## Picking from crystals that contain gold by longitudinal speed of sound

The aim is a crystal with a longitudinal speed of sound of 3.806 km/s, within 0.030 km/s, chosen from 11 crystals that contain gold. Candidates are calculated one by one with EAM in LAMMPS. Here is the mean nearest-neighbour distance of each candidate, as found in earlier calculations.

```
candidate   structure  mean nearest-neighbour distance (Å)
CoAu4            I4/m                                 2.79
CuAu7           Fm-3m                                 2.85
Ag3Au2           R-3m                                 2.86
Au3Pb      Cu3Au type                                 3.05
AgAuPt2          P2/m                                 2.78
Au5Mo           P-3m1                                 2.77
AuMo2           P-3m1                                 2.74
CoAgAu2          Pmm2                                 2.75
CuAu3      Cu3Au type                                 2.79
NiAu7           Fm-3m                                 2.85
Ni3Au            Imm2                                 2.56
```

Earlier results for crystals that contain gold show that those with a larger mean nearest-neighbour distance mostly have a lower longitudinal speed of sound. I use this to guide my choice. My first choice is CoAu4, with a result of 3.567 km/s. Too low, then. I move to AuMo2, whose mean nearest-neighbour distance is smaller at 2.74 Å, and get 4.891 km/s. A straight line through the last two results puts the target at a mean nearest-neighbour distance of about 2.78 Å. Of the crystals left, AgAuPt2 comes nearest, at 2.78 Å, and it gives 3.826 km/s. That is within the tolerance, so this is the crystal I was looking for.